Our goal here: a maximum atomic spin moment of 2.51 μB for Nb5Mn5Si6 (P31m), within 0.01 μB, by choosing the right pressure. All runs are done with PBE in VASP. The available settings are 0, 2, 4 and 6 GPa. Nothing in between can be computed.

At 0 GPa, our first calculation gives 2.77 μB. The first run used the setting at one end of the range, and its result was already too high. That leaves only the settings on one side, so the next run uses 4 GPa, which gives 2.60 μB. Fitting a straight line to the last two points gives about 6.1 GPa. The closest setting we can use is 6 GPa, with a result of 2.51 μB. That falls within the tolerance, so the search is finished.